**Matching a wanted shear modulus within a set of crystals of the NiAs type**

Among 12 crystals of the NiAs type, a crystal with a shear modulus of 24 GPa, within 5 GPa, is sought. The candidates are calculated individually with PET-OMat-S in UPET. For each candidate, the volume per atom has already been calculated. These values are as follows.

```
candidate,volume per atom (Å³)
NbP,16.11
MoC,10.50
HfSe,19.33
CoAg,14.53
TaAs,17.53
PdPb,22.81
InAs,24.12
MoN,10.04
InTe,31.53
PtSn,20.80
ZnCo,12.25
PtBi,23.60
```

Among crystals of the NiAs type, a larger volume per atom has in earlier results mostly gone together with a lower shear modulus. The search makes use of this tendency. For the first candidate, NbP, the shear modulus comes out as 103 GPa. The last value being too high, InAs follows, with a larger volume per atom of 24.12 Å³. It returns 10 GPa. On a linear estimate from the last two results, a volume per atom of roughly 22.91 Å³ is required. The nearest remaining candidate is PdPb, at 22.81 Å³, which yields 17 GPa. The straight line through the two most recent results reaches the target near a volume per atom of 21.50 Å³. PtSn, with 20.80 Å³, is the closest candidate left. Its result is 39 GPa. For the target of 24 GPa, the volume per atom should lie between 20.80 Å³ and 22.81 Å³, according to the results obtained and the rule applied throughout the search. No untried candidate falls within that window, and the search therefore ends here without a result. The closest value, 17 GPa, was found for PdPb.